### Search over the biaxial strain in the (001) plane for a target band gap of SnO (Pmn2_1)

The question was at which biaxial strain in the (001) plane SnO (Pmn2_1) would have a band gap of 2.205 eV, to within 0.010 eV. Calculations with HSE06 in VASP were used to answer it. For the geometry, structures that had previously been relaxed with r2SCAN+rVV10 were used. For this question, the available settings were -2, -1, 0, +1 and +2 %, and each run used one of these values.

The search began at −2 %, with a result of 1.946 eV.

Since the first run had been at the end of the available settings and its value was too low, the remaining candidates all lay on one side. Running 0 % next gave 2.081 eV.

From a straight line through the two most recent runs, the target lay at about +1.8 %. The next run was made at +2 %, the nearest available setting, and gave 2.203 eV.

This met the target of 2.205 eV within the tolerance, so the search was complete.